Our question concerns AlNi3 (Fm-3m): what pressure brings its mean nearest-neighbour distance to 2.377 Å, give or take 0.002 Å? To find out, we run EAM calculations in LAMMPS. Keep in mind that runs are available only at 0, 3, 6 and 12 GPa, so the answer has to be one of these values.

We begin with a run at 0 GPa, which gives 2.400 Å. Since the value is too high and pressure usually brings the atoms closer together, there is no need to test settings on the other side. The next run, at 6 GPa, produces 2.377 Å. This meets the target of 2.377 Å within the tolerance, and the search is complete.